**Biaxial strain in the (001) plane needed to reach a target mean nearest-neighbour distance in Si2GeSn (P-4m2)**

For Si2GeSn (P-4m2), the question is which biaxial strain in the (001) plane gives a mean nearest-neighbour distance of 2.429 Å, within 0.002 Å. Calculations with LDA, run in VASP, are used to answer it. For this question, results exist at -2.4, -1.2, 0, +1.2 and +2.4 % only.

Run one is made at 0 %. It gives 2.453 Å. Because stretching a crystal usually moves its atoms apart, a result that is too high tells us which side to search on. The next run uses -2.4 % and gives 2.428 Å. This is close enough to 2.429 Å to stop, after two runs in total. Exactly 2.429 Å would lie at about -2.30 %, according to an interpolation between the runs.